### Screening crystals of space group Imm2 for a target volume per atom

The search covers 11 crystals of space group Imm2. Sought: a volume per atom of 19.10 Å³ within 0.70 Å³, calculated with PBEsol in VASP, one candidate per run.

Candidates with their known mean atomic mass:

| candidate | mean atomic mass (u) |
|---|---|
| ZrMoP2 | 62.3 |
| TiTa2NbAl8 | 59.9 |
| Ge2SnTeS2 | 75.9 |
| MgHg2Te2S | 118.8 |
| AlIn2SbN2 | 67.7 |
| Ba3SrBiSb | 138.4 |
| Al2BAs3 | 48.3 |
| TaNbSb2 | 129.3 |
| Si2Ge2PbC | 70.1 |
| Hf2Nb3SiCN3 | 71.8 |
| KAlRu2O6 | 36.4 |

For crystals of space group Imm2, mean atomic mass and volume per atom have mostly risen together in earlier results: a higher mean atomic mass, a larger volume per atom. Candidates are picked accordingly. Starting with TaNbSb2, the volume per atom comes out as 20.68 Å³. The result is too high. The next candidate is MgHg2Te2S, with a lower mean atomic mass of 118.8 u. It gives 30.48 Å³. The value for MgHg2Te2S went the wrong way. The mean atomic mass is evidently not the only factor. A lower mean atomic mass should lower the result. Candidate Ge2SnTeS2 (75.9 u) gives 23.22 Å³. Linear estimate from the last two results: mean atomic mass about 51.6 u. Closest remaining candidate Al2BAs3 (48.3 u) gives 19.55 Å³. The target was 19.10 Å³, and this crystal meets it. Search stopped after four runs.